**Finding the biaxial strain in the (0001) plane that gives LuGaO3 (P3m1) a target density**

The task is to find the biaxial strain in the (0001) plane at which LuGaO3 (P3m1) has a density of 8.11 g/cm³, to within 0.01 g/cm³. The calculations use MACE-MPA-0+D3(BJ) in MACE 0.3.16. Keep in mind that runs are possible only at -3.6, -2.4, -1.2 and 0 %.

We start at 0 % and obtain 7.99 g/cm³. The value so far is too low. Since stretching a crystal usually lowers its density, the next run uses -1.2 %, which gives 8.05 g/cm³. The linear estimate from the two latest results is about -2.4 %. The closest setting to that is -2.4 %, which gives 8.11 g/cm³. Since this lies within the tolerance, we stop here.